**Which thickness of a film with (001) faces gives AgCl (rock salt) the wanted electron affinity**

This search sought the thickness of a film with (001) faces giving AgCl (rock salt) an electron affinity of 4.197 eV, within 0.003 eV. All runs used HSE06@PBE with GPAW 26.7.0. Before these calculations, the structures were relaxed with PBE. Runs were possible only at 8.4, 11.2, 14 and 16.8 Å.

The first run, at 16.8 Å, gave 4.229 eV. An initial value above the target, obtained at the limit of the range, left settings on only one side to try. Next was 14 Å: 4.203 eV.

The result moved toward the target but fell short. A run further on, at 11.2 Å, gave 4.196 eV. That met the target of 4.197 eV within the tolerance, which closed the search.